The question taken up next concerns LaNiBP (P4/nmm): which thickness of a film with (100) faces gives it a work function of 3.059 eV, to within 0.007 eV? It is settled by calculations with PBE in SIESTA 5.4.2. Before these calculations, all structures were relaxed with PBEsol. Calculations are available at 6, 8.1, 10.1 and 12.1 Å and at no other settings.

A first calculation is made at 10.1 Å and returns 3.126 eV. Too high as it stands, the result leaves open which direction to take, so a second calculation follows at 8.1 Å. It yields 3.206 eV.

Having gone in the wrong direction, the search continues on the opposite side at 12.1 Å, where the result is 3.057 eV. This lies within the tolerance of the target, and the search ends after three runs.